**A target density of states near the Fermi level among crystals that contain silicon**

Calculations with rev-vdW-DF2 in Quantum ESPRESSO 7.5 are made one candidate at a time, to find which of 13 crystals that contain silicon has a density of states near the Fermi level of 0.29 states/eV per atom, within 0.01 states/eV per atom.

Each candidate comes with a known mean atomic mass, shown in the following table.

<table>
<tr><th>candidate</th><th>structure</th><th>mean atomic mass (u)</th></tr>
<tr><td>ZnSiPb2O5</td><td>P3m1</td><td>65.3</td></tr>
<tr><td>SiPb4C3</td><td>P3m1</td><td>111.6</td></tr>
<tr><td>TiSiC2</td><td>P-6m2</td><td>25.0</td></tr>
<tr><td>HfSi4Ge2C3</td><td>R3m</td><td>47.2</td></tr>
<tr><td>CdSiSbCl</td><td>P3m1</td><td>74.4</td></tr>
<tr><td>SiGe4C3</td><td>P3m1</td><td>44.3</td></tr>
<tr><td>InAuSi</td><td>I4mm</td><td>113.3</td></tr>
<tr><td>NbSi3Ge2C2</td><td>P3m1</td><td>43.3</td></tr>
<tr><td>SiSeBr2</td><td>C2/m</td><td>66.7</td></tr>
<tr><td>Si2SnPbC2</td><td>P3m1</td><td>67.7</td></tr>
<tr><td>SiC</td><td>WC type</td><td>20.0</td></tr>
<tr><td>Si3GeC6</td><td>R3m</td><td>22.9</td></tr>
<tr><td>SiSn4C3</td><td>P3m1</td><td>67.4</td></tr>
</table>

Among crystals that contain silicon, a higher mean atomic mass has mostly gone together with a higher density of states near the Fermi level in earlier results, and that pattern guides the search. Starting with SiGe4C3, the calculation gives 0.22 states/eV per atom. To bring the value up, a crystal with a higher mean atomic mass is chosen: ZnSiPb2O5, at 65.3 u. It gives 0.12 states/eV per atom. With ZnSiPb2O5, the value drifts away from the target despite the rule of thumb. So mean atomic mass is only part of the picture, and the search carries on. Since the value is below the target, SiPb4C3 follows, its mean atomic mass of 111.6 u being higher. It returns 0.31 states/eV per atom. Above the target, then. Next in line is CdSiSbCl, chosen for its lower mean atomic mass of 74.4 u, and it gives 0.52 states/eV per atom. Here CdSiSbCl goes the wrong way, which shows that mean atomic mass is not the whole story. The search continues. Since the value is above the target, SiSeBr2 follows, its mean atomic mass of 66.7 u being lower. It returns 0.25 states/eV per atom. A straight line through the last two results puts the target at a mean atomic mass of about 67.8 u. Of the candidates left, Si2SnPbC2 comes nearest (67.7 u), and it gives 0.30 states/eV per atom. This is the crystal the search was looking for, found after six runs.